The task is to find, among 9 crystals that contain lutetium, one with a formation energy of -2.61 eV/atom, within 0.10 eV/atom. Candidates are calculated one by one with PBEsol in VASP 6.6.1.

Below are the candidates with their mean nearest-neighbour distance, taken from earlier calculations.

| candidate | structure | mean nearest-neighbour distance (Å) |
|---|---|---|
| LuZnCuAs2 | P3m1 | 2.5221 |
| LuTlTe2 | I4/mcm | 3.0737 |
| LuAlB4 | Cmmm | 1.9524 |
| LuNbO4 | C2/c | 1.9458 |
| Lu2AlSi2 | Immm | 2.6207 |
| LuMn2 | cubic Laves | 2.6208 |
| LuMg2 | P6_3/mmc | 3.2187 |
| LuYAl2O6 | Imm2 | 1.9490 |
| Lu2ZnO4 | I4/mmm | 1.9965 |

Earlier results for crystals that contain lutetium show that a larger mean nearest-neighbour distance mostly goes with a higher formation energy. This guides the choice among these candidates. The search begins with LuMg2. The result is 0.04 eV/atom. The result is above the target, so we pick a crystal with a smaller mean nearest-neighbour distance. This is Lu2ZnO4, with 1.9965 Å. It yields -2.63 eV/atom. Its result meets the target of -2.61 eV/atom. This crystal is the answer.